Adjusting the biaxial strain in the (010) plane to reach a set in-plane stress in TiTaNb2O8 (Pm)

To establish the biaxial strain in the (010) plane that gives TiTaNb2O8 (Pm) an in-plane stress of 6.307 GPa (tolerance 0.600 GPa), a series of r2SCAN calculations was performed with VASP. Runs are available at -1.6, -0.8, +0.8 and +1.6 % and at no other settings.

The first run was performed at −1.6 % and gave −5.820 GPa.

The current result was too low, and given that more stretching needs more tensile stress, the appropriate next setting was −0.8 %. This run returned −2.985 GPa.

A straight line through the last two points reaches the target at about +1.82 %. The nearest available setting is +1.6 %, which gave 5.920 GPa.

The result is within the tolerance, and no further runs were needed. In total the search took three runs.

The following table gathers every run mentioned in this section, arranged in the order in which each was made.

```
strain (%)  in-plane stress (GPa)
−1.6                       −5.820
−0.8                       −2.985
1.6                         5.920
```